Which pressure gives TaNbO5 (C2/m) a band gap of 2.301 eV, to within 0.005 eV? Calculations with r2SCAN in VASP 6.6.1 are used to find out. Consider only 0, 2, 4 and 6 GPa, since runs at any other setting are not possible here.

At 0 GPa, the calculation yields 2.277 eV. At the outermost setting the value is too low. The remaining candidates all lie on one side, and the next is 4 GPa. This run gives 2.325 eV. A linear estimate based on the last two runs gives about 2.0 GPa. At 2 GPa, the nearest available setting, the result is 2.300 eV. Since this agrees with the target 2.301 eV within the tolerance, the search stops here.